Calculations in SIESTA 5.4.2 with LDA are used here. They should find the biaxial strain in the (001) plane at which MgZn6CdO8 (Cm) reaches a minimum direct gap of 0.95 eV, within 0.01 eV. All structures come from an earlier relaxation with PBEsol. For this search, the available settings are -0.5, 0, +0.5 and +1 %. Values in between cannot be calculated.

First try: 0 %. This gives 0.92 eV. That is too low. One run does not show which way to go. So a second run follows at -0.5 %. It gives 0.95 eV. The result matches 0.95 eV within the tolerance. We stop here.